The target is a Debye temperature of 824.17 K, within 20.00 K, and the candidates are 10 crystals that contain aluminium. Calculations with SevenNet-l3i5 in SevenNet are run for one of them at a time. The following table shows the mean atomic mass, which is known for every candidate.

```
candidate,mean atomic mass (u)
AlGa2InSb3As (Cm),90.18
Ti4AlN5 (R-3m),28.85
EuAl9NiPd (P-6m2),46.66
MgZnAl4Se8 (F-43m),59.24
Al3InN4 (P-43m),31.47
AlInCu2O4 (P2/m),41.61
Al3GaSe6 (R-3),62.45
ScAlGaInO6 (R3),35.25
AlGa3Pb2O8 (P1),55.61
Zn2AlInO5 (P6_3/mmc),39.17
```

We are guided by earlier results for crystals that contain aluminium, in which those with a higher mean atomic mass mostly show a lower Debye temperature.

1. The search begins with Al3GaSe6, whose Debye temperature turns out to be 256.87 K.
2. The value falls short, so we go to Al3InN4, whose mean atomic mass of 31.47 u is lower. We obtain 669.06 K.
3. The result falls short of the target. Next comes Ti4AlN5, with a lower mean atomic mass of 28.85 u, and it gives 832.96 K.

That matches the target of 824.17 K, so this crystal is the one sought.